Using r2SCAN+D3(BJ) in VASP 6.6.1, we look for the share of Mo replaced by W that brings the volume per atom of MoTeSe (R3m) to 22.848 Å³, with a tolerance of 0.007 Å³. The available settings are limited to 0, 33.3, 66.7 and 100 %.

The first calculation is done at 0 %. It comes out at 22.756 Å³. The first run already used a setting at one end of the range, and its result came out too low. That leaves only the settings on one side, so the next run uses 66.7 %, which gives 22.852 Å³. The result is close enough to the target, so we are done after two runs. By interpolation between the runs, the setting for exactly 22.848 Å³ is close to 63.9 %.